Runs with PET-OMAD-S in UPET 0.3.1 were made to find the biaxial strain in the (001) plane at which Hf8C3N3 (C2/m) had a volume per atom of 13.63 Å³, within 0.04 Å³. The workflow allowed runs at -2, -1, 0, +1 and +2 % and at no other settings.

At 0 %, the first run gave 13.46 Å³.

At this point the result was too low. It is known that stretching a crystal usually gives it more volume. The search therefore moved to +2 %, which gave 13.84 Å³.

Following a straight line through the last two points, the target was expected at about +0.9 %. The next run, at +1 %, gave 13.65 Å³.

The result lay close enough to the target of 13.63 Å³, so the search stopped here.